Screening of crystals that contain boron for a wanted effective hole mass

Calculations with PW91 in GPAW 26.7.0 are made for one candidate at a time, to find which of 8 crystals that contain boron has an effective hole mass of 0.34 mₑ within 0.01 mₑ. The crystal structures had been relaxed beforehand with PBE.

Values of the band gap, obtained in earlier calculations, are given for each candidate in the following table.

| candidate | structure | band gap (eV) |
|---|---|---|
| Al5Ga2BN8 | P3m1 | 3.012 |
| Al3GaB2P6 | Pm | 0.906 |
| AlInB2N4 | P3m1 | 0.619 |
| AlGa3B2P6 | Pm | 0.862 |
| Ga2BP3 | Pm | 0.782 |
| Al2BP3 | Pm | 0.939 |
| AlGaBP3 | Pm | 0.904 |
| GaB2As3 | Imm2 | 0.552 |

For crystals that contain boron, a larger band gap has mostly been found together with a larger effective hole mass. The next candidate is chosen on this basis.

The first candidate is Al3GaB2P6, for which an effective hole mass of 0.31 mₑ is obtained.

This is too low, so a crystal with a larger band gap is taken next: Al2BP3, with 0.939 eV. It gives 0.34 mₑ.

The target value of 0.34 mₑ is reached with this crystal, after two runs in total.